Searching over the biaxial strain in the (0001) plane for a target strain normal to the plane in LaCuO2 (R-3m)

We wish to determine the biaxial strain in the (0001) plane that brings the strain normal to the plane of LaCuO2 (R-3m) to 1.170 %, to within 0.100 %. The calculations are made in VASP with PBE. Only the settings -1.5, -0.75, +0.75 and +1.5 % are available for the calculations.

A first calculation is made at +1.5 %. The result is -1.085 %.

The current value is too low. From physics we expect the following: a crystal that is stretched in a plane usually gets thinner across it. Following this, we continue with +0.75 % and obtain -0.546 %.

A linear estimate from the last two runs places the target near -1.64 %. The closest setting we can use is -1.5 %, and there the result is 1.122 %.

This lies within the tolerance, and we stop the search at this point.